**AlGaO3 (R-3) and thickness of a film with (0001) faces: a step-by-step search for a wanted electron affinity**

Our question is at what thickness of a film with (0001) faces the electron affinity of AlGaO3 (R-3) reaches 2.338 eV, allowing a tolerance of 0.010 eV. To answer it, we run calculations with HSE06@PBE in GPAW 26.7.0. The structures used here were not relaxed with the same method but had been relaxed beforehand with PBEsol. Only 4.4, 8.8, 13.3 and 17.7 Å are available as settings for the runs, and any answer must be chosen from among them.

The first run is made at 8.8 Å and gives a value of 2.435 eV. The value is above the target. Since one run does not show the direction, we try 17.7 Å next and get 2.332 eV. That result is close enough to the target, 2.338 eV, and the search ends after two runs.